The aim is to find the biaxial strain in the (0001) plane at which MoSnSe2S2 (P3m1) has a volume per atom of 21.90 Å³ within 0.04 Å³, using r2SCAN+rVV10 calculations in the unnamed code. Runs are available only at -0.75, 0, +0.75 and +1.5 %.

At 0 %, the starting point, the result is 21.59 Å³. Because stretching a crystal usually gives it more volume, a value that is too low calls for a move toward +1.5 %. That run gives 22.01 Å³. Between 0 % and +1.5 % lies the target, so +0.75 % is run and gives 21.80 Å³. Neither +0.75 % nor +1.5 % gives a result within the tolerance, although the target of 21.90 Å³ falls between them. These are neighbouring settings, so no other choice remains. The closest result is 21.80 Å³, for +0.75 %, and a straight line between the two points reaches the target at about +1.11 %.